The goal is a minimum optical phonon frequency of 67.01 cm⁻¹ for ZrO2 (P4_2/nmc), within 0.80 cm⁻¹. We vary the strain along [110] under uniaxial stress and calculate each setting with PBE in VASP. We pick the answer from -0.5, 0, +0.5 and +1 %, because those are the only settings we can run.

Starting at +1 %, we obtain 60.57 cm⁻¹.
We begin at the edge of the range and get a value that is too low. This leaves one direction open, so we continue with +0.5 % and obtain 67.29 cm⁻¹.
That is within the tolerance, so no further runs are needed.
Interpolating between the runs, exactly 67.01 cm⁻¹ lies at about +0.521 %.